### The maximum zone-centre phonon frequency without LO shift of crystals that contain copper: looking for a match

Calculations with PET-OMat-S in UPET 0.3.1 are used to identify which of 8 crystals that contain copper reaches a maximum zone-centre phonon frequency without LO shift of 562.6 cm⁻¹, within 5.0 cm⁻¹. The candidates are treated one at a time. Previous calculations have established the mean nearest-neighbour distance of all the candidates, which are summarised in the table below.

| candidate | mean nearest-neighbour distance (Å) |
|---|---|
| VGaCu2Se4 (I-4) | 2.44 |
| Al2Ni5Cu (I4/mmm) | 2.51 |
| MgCu (CsCl type) | 2.72 |
| AlCoCu2 (Immm) | 2.46 |
| MgCu3O4 (P3m1) | 1.96 |
| GdCuSb (P6_3/mmc) | 2.77 |
| Cu2BiBr (P-6m2) | 2.76 |
| NiCuSbAs (P3m1) | 2.49 |

Previous results for crystals that contain copper reveal that the mean nearest-neighbour distance and the maximum zone-centre phonon frequency without LO shift tend to move in opposite directions, those with a larger mean nearest-neighbour distance mostly having a lower maximum zone-centre phonon frequency without LO shift. This helps to narrow the search.

The search starts with Cu2BiBr, which gives 128.2 cm⁻¹.

The last result lies below the target, which points to a crystal with a smaller mean nearest-neighbour distance. MgCu3O4, at 1.96 Å, produces 564.3 cm⁻¹.

With this value close to 562.6 cm⁻¹, the search has found its crystal after two runs.